**Progress report: thickness of a hydrogen-capped film with (110) faces and the band gap of SiGe2Sn (I-42d)**

My target is a band gap of 1.061 eV for SiGe2Sn (I-42d), with a tolerance of 0.050 eV. I vary the thickness of a hydrogen-capped film with (110) faces and calculate each setting with PBEsol in GPAW 26.7.0. I have set up calculations at 4.1, 6.2, 8.2 and 10.3 Å only. Settings between these values are not possible.

My first calculation was at 4.1 Å. The result is 1.838 eV.

Since the first value, taken at one end of the available settings, was too high, the remaining candidates all lie on a single side. Next comes 8.2 Å, and it gives 1.066 eV.

This result lies within the tolerance, and I ended the search at this point.